We searched 15 crystals that contain mercury for one with a band gap of 1.334 eV (within 0.070 eV). Candidates were calculated one after another with r2SCAN in the unnamed plane-wave code. The crystal structures had been relaxed with PBE before these calculations. Each candidate's mean atomic mass was available before the search:

```
candidate	structure	mean atomic mass (u)
Zn2CdHgSe4	Pmm2	95
SrAg2Hg	Cmcm	126
MgHgS2	Cm	72
Eu4HgSnS6	P-3m1	93
Ca3Hg2	P4/mbm	104
MgZnCdHgSe4	Aem2	90
Cd2HgTe2Se	Imm2	127
Na3Hg2	P4/mbm	94
Mg7HgSe2S6	Cm	45
Zn7HgSe2S6	Cm	63
Cd3Hg2SeS4	R3m	95
ZnCd2HgSe4	Pc	101
CaMg2HgS4	R3m	52
LiHgB2C2	P-3m1	42
Mn2HgIr4Ge	R-3m	144
```

The choice followed earlier results for crystals that contain mercury, in which a higher mean atomic mass was mostly accompanied by a smaller band gap.

The search began with Mg7HgSe2S6. Its band gap was 2.270 eV. Since the result was too high, we chose MgZnCdHgSe4, with a higher mean atomic mass (90 u). Its result was 1.070 eV. A straight line through the last two results put the target at a mean atomic mass of about 80 u. The nearest remaining candidate was MgHgS2 (72 u), which gave 1.304 eV. This crystal met 1.334 eV, which ended the search after three runs.